This section searches 13 sheets that contain sulfur for an ionisation energy of 6.541 eV, with a tolerance of 0.060 eV. The ionisation energy of each candidate is computed in turn with Quantum ESPRESSO at the PBE+D3(BJ) level.

Earlier calculations provide the band gap for all candidates, as listed below.

| candidate | form | band gap (eV) |
|---|---|---|
| HgSbS3 | 2 layers | 1.038 |
| SnS2 | 5 layers | 1.335 |
| As4Se3S3 | single layer | 0.866 |
| P2S3 | 2 layers | 1.955 |
| BiSbS2I2 | single layer | 1.745 |
| In2S3 | 3 layers | 0.691 |
| In3Se2S | single layer | 1.711 |
| Bi4Te4SeS | single layer | 0.951 |
| InS | turned 180°, S over S | 1.524 |
| Sb4Te4SeS | 2 layers | 0.440 |
| HgSO4 | single layer | 2.275 |
| Bi4Te3S3 | single layer | 0.492 |
| Bi2Se2S | turned 180°, Se over Bi | 0.591 |

Among sheets that contain sulfur, a larger band gap has mostly gone together with a higher ionisation energy in earlier results, and the choice was made accordingly.

1. The first calculation is for Bi4Te3S3 and gives 5.446 eV.
2. Because the result is too low, SnS2 is calculated next, as its band gap of 1.335 eV is larger. It gives 6.576 eV.

This crystal is therefore the one that was looked for.